For TiAlW (Fmm2), we seek the strain along [010] under uniaxial stress at which the mean nearest-neighbour distance comes to 2.670 Å within 0.001 Å, using PBEsol calculations in VASP 6.6.1. Calculations are available only at -2.4, -1.6, -0.8 and 0 %, so the answer must be chosen from these settings.

The search begins at 0 % with a value of 2.674 Å.

Because stretching a crystal usually moves its atoms apart, a value that is too high calls for a move to -0.8 %. That setting gives 2.670 Å. This meets the target of 2.670 Å within the tolerance, and no further runs are needed.